The target was a Young's modulus of 84.1 GPa, within 9.0 GPa, and the candidates were 12 crystals of space group Pmmm that contain hafnium. I calculated them one at a time with PET-OMat-S in UPET.

Earlier calculations had given the mean nearest-neighbour distance for every candidate, listed below.

| candidate | mean nearest-neighbour distance (Å) |
|---|---|
| Hf2TaNbGe4 | 2.6796 |
| HfNbSiGe | 2.6574 |
| HfTi2V2Si3 | 2.5931 |
| KHf2FeO6 | 2.0666 |
| HfAlB4 | 1.9837 |
| HfNbSi2 | 2.6606 |
| Hf2TiNbO8 | 2.0429 |
| ZrHfMo2O8 | 2.1817 |
| HfTa3C4 | 2.2467 |
| HfTaSi2 | 2.6583 |
| Hf2RuWN4 | 2.2062 |
| Zr3Hf | 3.1547 |

In earlier results for crystals of space group Pmmm that contain hafnium, the Young's modulus was mostly lower when the mean nearest-neighbour distance was larger, which I used to pick the next candidate.

1. I started with HfNbSi2, which gave 155.1 GPa.
2. The result was above the target, so the next candidate needed a larger mean nearest-neighbour distance. I chose Hf2TaNbGe4 (2.6796 Å), which gave 108.1 GPa.
3. That was too high, so I took a crystal with a larger mean nearest-neighbour distance next: Zr3Hf, with a mean nearest-neighbour distance of 3.1547 Å. It gave 82.7 GPa.

That was within the tolerance of the target, so this crystal was the one I was looking for.